Problem: at which biaxial strain in the (0001) plane does the mean nearest-neighbour distance of SiGe2Sn (P31m) reach 2.470 Å, within 0.003 Å? Calculations with PBEsol in VASP 6.6.1 answer this. At settings other than -3, -1.5, 0, +1.5 and +3 %, no runs are possible.

At 0 %, the first run gives 2.454 Å. So far the result is too low, and stretching a crystal usually moves its atoms apart. This points to +1.5 % as the next setting. It gives 2.469 Å. The search therefore ends here, after two runs, with a result close enough to 2.470 Å.